Which of 13 crystals that contain iron has a net spin moment per atom of 2.03 μB, within 0.05 μB? To find out, the net spin moment per atom is calculated with LDA in GPAW 26.7.0 for one candidate at a time. Relaxation of the crystal structures had been carried out with PBEsol before the present calculations. The table that follows lists the density of states near the Fermi level of each candidate, taken from earlier calculations.

\begin{tabular}{lrr}
\hline
candidate & structure & DOS within 0.2 eV of the Fermi level (states/eV per atom) \\
\hline
GaFe2Au & Heusler & 0.98 \\
Fe2As & P4/nmm & 1.09 \\
FeCo7 & P4/mmm & 1.26 \\
MnCdFePb & P4mm & 0.96 \\
FeCo & Cmme & 1.29 \\
Ti3Fe5 & Im-3m & 0.66 \\
AlFePtRh & Pmmm & 1.00 \\
FeNi & R-3m & 1.08 \\
FeNi6Pt & Fm-3m & 1.17 \\
MnFeCo3Ni3 & P-4m2 & 1.25 \\
Fe5Co4Pd & P4/m & 1.04 \\
Fe2CoPt & I4/mmm & 1.22 \\
FeCoS2 & R-3m & 1.04 \\
\hline
\end{tabular}

In the search that follows, one guide is the trend seen earlier for crystals that contain iron: where the density of states near the Fermi level is higher, the net spin moment per atom is mostly larger as well. Calculated first, FeCoS2 has a net spin moment per atom of 0.76 μB. The result lies below the target. The next candidate therefore has a higher density of states near the Fermi level, namely FeCo7 at 1.26 states/eV per atom, and gives 1.63 μB. This is too low, so a crystal with a higher density of states near the Fermi level comes next: FeCo, with 1.29 states/eV per atom. It gives 2.05 μB. The crystal sought is therefore this one, found within the tolerance of the target after three runs.